The Fermi velocity is to be 2.3 ×10⁵ m/s, within 0.3 ×10⁵ m/s, for one of 10 crystals of the CsCl type. Candidates are calculated singly with AM05, using SIESTA. From earlier calculations, the volumes per atom of the candidates are as follows.

```
candidate  volume per atom (Å³)
NaZn                       21.9
FeNi                       11.0
MgIn                       23.2
LiMg                       20.0
AlCu                       12.9
AgRu                       15.0
SrHg                       29.0
ScRu                       15.9
CaCd                       26.4
FePt                       13.7
```

For crystals of the CsCl type, earlier results show the Fermi velocity is mostly higher where the volume per atom is larger. That points the way.

1. We begin with LiMg, which gives 9.0 ×10⁵ m/s.
2. The result is too high, so a crystal with a smaller volume per atom comes next: FeNi, with a volume per atom of 11.0 Å³. It gives 2.5 ×10⁵ m/s.

That is close enough to the target, so this crystal is the answer.